We search for the biaxial strain in the (001) plane at which the strain normal to the plane of AlIn3P4 (P-43m) reaches 2.33 % within 0.30 %, using r2SCAN calculations in GPAW. The available settings are limited to -2.4, -1.2, +1.2 and +2.4 %.

A first run at +1.2 % gives a value of −1.30 %. The current value is too low. Since a crystal that is stretched in a plane usually gets thinner across it, the next run uses −1.2 % and gives 1.27 %.

A linear estimate from the last two runs places the target near −2.2 %. We run the closest available setting, −2.4 %, and obtain 2.51 %. This satisfies the tolerance, and the search concludes.